# Work function among films with (100) faces

Among 11 films with (100) faces, one is sought whose work function equals 4.430 eV, to within 0.030 eV. Candidates are calculated one after another with r2SCAN, using VASP 6.6.1. The mean nearest-neighbour distances of the candidates are known from previous calculations and are given below.

```json
[
  {"candidate": "Hf2Al3(100)", "crystal structure": "Fdd2", "film": "4.7 Å", "mean nearest-neighbour distance (Å)": 2.8046},
  {"candidate": "TiNiGe2(100)", "crystal structure": "Pmn2_1", "film": "7.7 Å", "mean nearest-neighbour distance (Å)": 2.4562},
  {"candidate": "GaRu3(100)", "crystal structure": "I4/mmm", "film": "7.4 Å", "mean nearest-neighbour distance (Å)": 2.5507},
  {"candidate": "CrO2(100)", "crystal structure": "P4_2/mnm", "film": "11.0 Å", "mean nearest-neighbour distance (Å)": 1.8546},
  {"candidate": "SrPd2As2(100)", "crystal structure": "I4/mmm", "film": "6.5 Å", "mean nearest-neighbour distance (Å)": 2.6244},
  {"candidate": "GaAu(100)", "crystal structure": "Pnma", "film": "6.1 Å", "mean nearest-neighbour distance (Å)": 2.6001},
  {"candidate": "Nb3Al8(100)", "crystal structure": "C2/m", "film": "9.2 Å", "mean nearest-neighbour distance (Å)": 2.6830},
  {"candidate": "NbAl3(100)", "crystal structure": "I4/mmm", "film": "3.8 Å", "mean nearest-neighbour distance (Å)": 2.6439},
  {"candidate": "NiPtGe2(100)", "crystal structure": "Pmn2_1", "film": "7.2 Å", "mean nearest-neighbour distance (Å)": 2.3827},
  {"candidate": "In3As2N(100)", "crystal structure": "I-4m2", "film": "6.1 Å", "mean nearest-neighbour distance (Å)": 2.3920},
  {"candidate": "NiSi(100)", "crystal structure": "Pmmn", "film": "4.4 Å", "mean nearest-neighbour distance (Å)": 2.2990}
]
```

Earlier results for films with (100) faces show that those with a larger mean nearest-neighbour distance mostly have a smaller work function, and this tendency guides the choice of candidates.

1. For CrO2(100), the first candidate, the work function is found to be 6.617 eV.
2. The value lies above the target. The next candidate is therefore SrPd2As2(100), with a larger mean nearest-neighbour distance of 2.6244 Å, and its calculation yields 3.854 eV.
3. A straight line through the last two results places the target at a mean nearest-neighbour distance of about 2.4639 Å. Among the remaining candidates, TiNiGe2(100) comes nearest, with 2.4562 Å, and gives 4.424 eV.

This crystal thus satisfies the condition of the search, which ends here.